Search over biaxial strain in the (001) plane for a target density of Fe2Ni3Pt3 (P4mm)

For Fe2Ni3Pt3 (P4mm), I searched for the biaxial strain in the (001) plane that brings the density to 14.265 g/cm³ ± 0.020 g/cm³. All runs used PBEsol in VASP. Calculations can be carried out at -1.5, -0.75, 0, +0.75 and +1.5 % and at no other setting.

At 0 %, the first result was 14.414 g/cm³.

The last value was too high. Because stretching a crystal usually lowers its density, I chose +0.75 % for the next run, and it gave 14.338 g/cm³.

From a straight line through the last two runs I expected the target near +1.47 %. The run at +1.5 %, the nearest setting, gave 14.267 g/cm³.

The result lies within the tolerance of the target, so no further runs are needed.